Search over strain along a shortest lattice vector under uniaxial stress for a target mean nearest-neighbour distance of WTeSe (single layer)

This section records a search for the strain along a shortest lattice vector under uniaxial stress at which the mean nearest-neighbour distance of WTeSe (single layer) equals 2.6334 Å to within 0.0006 Å. All runs used PBE in GPAW 26.7.0. The answer has to come from runs at 0, +1.5, +3 and +6 %, as I cannot run at any other setting.

A first calculation at 0 % gives 2.6305 Å. The current value is too low. From physics, stretching a crystal usually moves its atoms apart. The next setting is therefore +3 %, and there the value is 2.6364 Å.

A straight line through the last two runs reaches the target at about +1.5 %. The nearest setting available is +1.5 %, which gives 2.6335 Å. The result meets the target of 2.6334 Å within the tolerance, so the search ends after three runs.